### Finding the share of Mo replaced by V that gives MoSe2 (sheet) a chosen maximum gap near the Fermi level

SCAN calculations in VASP are used to find the share of Mo replaced by V at which the maximum gap near the Fermi level of MoSe2 (sheet) equals 1.43 eV to within 0.03 eV. Before these calculations, all structures were relaxed with a different method, r2SCAN. Runs are available at 0, 8.33, 14.29 and 25 % and at no other settings.

The first run, at 25 %, gives 0.74 eV. With the starting setting at the edge of what is available and its result below the target, the search can only proceed in one direction. It moves to 14.29 %, where the calculation returns 0.99 eV.

Since the last step helped but did not go far enough, we move on in the same direction to 8.33 %. The result is 1.44 eV. With this result inside the tolerance, we stop after three runs. By interpolation between the runs, exactly 1.43 eV would fall at roughly 8.46 %.